Calculations with r2SCAN in VASP are made for one candidate at a time to find which of 16 crystals that contain aluminium has an effective electron mass of 0.255 mₑ to within 0.030 mₑ. The candidates and their minimum direct gaps, as obtained in earlier calculations, are listed here.

| candidate | structure | minimum direct gap (eV) |
|---|---|---|
| AlGa2SbAs2 | Pm | 0.6 |
| Sc2AlIn3N6 | P2/m | 1.7 |
| ScAlCdTe2S2 | C2 | 2.2 |
| Al3GaCd2S8 | C2 | 3.1 |
| LaLuAl2O6 | I-42m | 4.4 |
| YAlN2 | C2/m | 2.1 |
| AlPS4 | I-4 | 3.0 |
| Y3Ta2Al3O14 | C2 | 4.0 |
| Al2GaBAs4 | Cm | 0.5 |
| Al2CuAgTe4 | P1 | 0.4 |
| AlAuSeS | Cc | 2.3 |
| AlGaInN3 | P6_3mc | 1.3 |
| Al2In3BN6 | P3m1 | 1.0 |
| Al2O3 | R3m | 5.1 |
| ScAlGa6N8 | C2/m | 1.5 |
| LiZr2AlO6 | Pmm2 | 2.9 |

Guiding rule, from earlier results for crystals that contain aluminium: the minimum direct gap and the effective electron mass mostly rise together, so a larger minimum direct gap points to a larger effective electron mass.

The first candidate is LaLuAl2O6. Its effective electron mass comes out as 0.674 mₑ. The result is too high. Al3GaCd2S8, with a smaller minimum direct gap (3.1 eV), follows and gives 0.270 mₑ. That matches the target of 0.255 mₑ, so this crystal is the one sought. The search is complete after two runs.